Adjusting biaxial strain in the (0001) plane to reach a target volume per atom in ScGa2InO6 (R3)

At which biaxial strain in the (0001) plane does ScGa2InO6 (R3) have a volume per atom of 11.42 Å³, to within 0.01 Å³? Calculations with SevenNet-l3i5 in SevenNet are used to answer this. Runs are possible only at the following settings: 0, +0.8, +1.6 and +2.4 %.

A first run at 0 % comes out at 11.32 Å³.

The value so far is too low. Because stretching a crystal usually gives it more volume, the next run uses +0.8 %, which gives 11.42 Å³. With this result inside the tolerance, no further runs are needed.